## Finding the strain along [001] under uniaxial stress that gives InHO2 (Pmn2_1) a set volume per atom

We want to find the strain along [001] under uniaxial stress at which the volume per atom of InHO2 (Pmn2_1) reaches 10.51 Å³, within 0.01 Å³. We answer this with calculations using PET-OMat-S in UPET. The runs are limited to -3, -1.5, 0, +1.5 and +3 %.

The first run is at 0 %. It gives 10.45 Å³.

The value so far is too low. We know that stretching a crystal usually gives it more volume. So the next run used +1.5 %. It gave 10.51 Å³.

This is within the tolerance, and the search is finished.